This part of the data set asks at which pressure the density of CaZr2PbO6 (Amm2) reaches 6.7 g/cm³, within 0.1 g/cm³. The answer comes from calculations with PBEsol in VASP 6.6.1. The settings covered by the runs are 0, 4, 8 and 16 GPa. No other settings can be checked with this data.

The first run, at 4 GPa, gives 6.5 g/cm³. The current value is too low, and pressure raises the density. The search therefore moves to 16 GPa, which gives 7.0 g/cm³. Drawing a straight line through the last two results puts the target near 8.8 GPa. The closest setting that can be used is 8 GPa, and it gives 6.7 g/cm³. This is within the tolerance, so the search ends at 8 GPa with 6.7 g/cm³, after three runs in total.